# Which of the crystals of space group Cm has the wanted band gap?

Here the question was which of 11 crystals of space group Cm reaches a band gap of 3.9 eV, to within 0.2 eV. The candidates were done one after another with r2SCAN+rVV10 in VASP. For the crystal structures, a relaxation with another method, PBE, was done first.

What we did know from the start is the mean atomic mass of each crystal:

```
candidate    mean atomic mass (u)
Ga2Ni3Sn2                      79
ZnBe5O6                        17
Sc3InO6                        35
ScInS3                         51
Al5InP6                        36
LuAlO3                         50
Ru2MoSi4Ge2                    62
ScInSe3                        79
ScInO3                         42
In3SbAsN                       93
AlGa2SbAs2                     73
```

The choice is guided by earlier results for crystals of space group Cm: in those, a higher mean atomic mass mostly came with a smaller band gap.

For the first run I took In3SbAsN, and the result is 0.0 eV.

The value is too low. Going to a lower mean atomic mass leads to ScInO3 at 42 u, which gives 2.8 eV.

The last two results, joined by a straight line, reach the target at a mean atomic mass near 22 u. ZnBe5O6 is the nearest remaining candidate, at 17 u, and comes out at 4.6 eV.

From a linear estimate based on the last two results, a mean atomic mass of about 27 u is needed. Among the remaining crystals Sc3InO6, at 35 u, is nearest to that. It gives 4.0 eV.

This crystal is the answer, since its result is within the tolerance of the target.